Finding the pressure at which CuPt3 (Pmmm) reaches a target Fermi velocity

The task is to find the pressure at which CuPt3 (Pmmm) has a Fermi velocity of 2.94 ×10⁵ m/s, to within 0.01 ×10⁵ m/s. Each run uses LAK in VASP 6.6.1. All calculations start from structures that had been relaxed with PBE. Runs can only be done at 0, 2.5, 5, 7.5 and 10 GPa. Nothing in between is available.

The first run, at 0 GPa, gives 2.85 ×10⁵ m/s. Run 1 was at an end of the available range. The value was too low. The search continues on the one remaining side. Setting 5 GPa gives 2.90 ×10⁵ m/s. A straight line through the two latest runs crosses the target at about 9.0 GPa. The run at 10 GPa, nearest to this, gives 2.94 ×10⁵ m/s. After three runs, the setting 10 GPa gives 2.94 ×10⁵ m/s and meets the target.